Finding a crystal with a set shear modulus among crystals of space group P2/m

In this section I try to find which of 13 crystals of space group P2/m has a shear modulus of 51.86 GPa to within 5.00 GPa, calculating the shear modulus of one candidate after another with PET-OMat-S in UPET 0.3.1.

For each of the candidates, the mean nearest-neighbour distance had already been calculated previously, and the values are listed below.

| candidate | mean nearest-neighbour distance (Å) |
|---|---|
| MnCoSb4 | 2.577 |
| MnFe2CoPt2 | 2.534 |
| BaNiPdAs2 | 2.626 |
| Co3Ni4Pt | 2.463 |
| AlIn5Ni2 | 2.758 |
| Cd2Au3Pd2Si3 | 2.593 |
| ZrNb2MoN4 | 2.228 |
| VMnB8 | 1.813 |
| ScAlSeS2 | 2.458 |
| Y3Sc2AlN6 | 2.276 |
| Ti2TaNbW4 | 2.754 |
| LaAlInAu3 | 2.842 |
| CoPdRu2Si8 | 2.382 |

Among crystals of space group P2/m, previous results suggest that when the mean nearest-neighbour distance is larger, the shear modulus is mostly lower, so this relation was used to select candidates. I started with VMnB8, and its shear modulus comes out as 227.65 GPa. Since the result is too high, I chose a crystal with a larger mean nearest-neighbour distance next, namely Cd2Au3Pd2Si3 (2.593 Å), and it gives 19.77 GPa. A linear estimate from the last two results places the target near a mean nearest-neighbour distance of 2.473 Å. Among the candidates left, Co3Ni4Pt is closest at 2.463 Å, and its result is 94.91 GPa. According to a straight line through the last two results, a mean nearest-neighbour distance of about 2.537 Å should meet the target. The closest of the remaining crystals is MnFe2CoPt2, with 2.534 Å, which gives 59.01 GPa. The last two results give a straight line that reaches the target at a mean nearest-neighbour distance of roughly 2.548 Å, and MnCoSb4, whose mean nearest-neighbour distance of 2.577 Å is nearest among those left, gives 52.10 GPa. This meets the target of 51.86 GPa within the tolerance, so the search ends with this crystal after five runs.